At which biaxial strain in the (0001) plane does the volume per atom of ZrMoP (P-62m) reach 15.73 Å³, to within 0.03 Å³? Calculations with PBEsol in Quantum ESPRESSO are used to find out. The choice of settings is limited to -1.6, -0.8, 0, +0.8 and +1.6 %, and no further values can be calculated.

A first calculation at 0 % yields 15.57 Å³. The value so far is too low. Since stretching a crystal usually gives it more volume, the next setting to try is +0.8 %, which gives 15.72 Å³. The result falls within the tolerance, so no further runs are needed. In all, two runs were made.